Finding the strain along [001] under uniaxial stress that gives MgF2 (rutile) the wanted c-axis lattice thermal conductivity at 300 K

To find the strain along [001] under uniaxial stress that brings the c-axis lattice thermal conductivity at 300 K of MgF2 (rutile) to 28.50 W/(m K), within a tolerance of 0.30 W/(m K), a sequence of PBEsol calculations was run with GPAW. In practice this question can only be addressed at -2, -1, 0, +1 and +2 %, since these are the only settings at which runs are possible.

The first run, at 0 %, gives 26.51 W/(m K). The result falls short of the target, but one run alone does not reveal which way to move, so a further calculation at −2 % follows and gives 29.37 W/(m K). The last two results, joined by a straight line, point to a setting of about −1.4 %. The nearest one, −1 %, gives 27.94 W/(m K). No available setting satisfies the target of 28.50 W/(m K). The results for the adjacent settings −2 % and −1 % lie on either side of it without coming within the tolerance, and the nearer of them, −1 %, gives 27.94 W/(m K). Interpolating linearly between the two suggests that the target would be reached at about −1.4 %.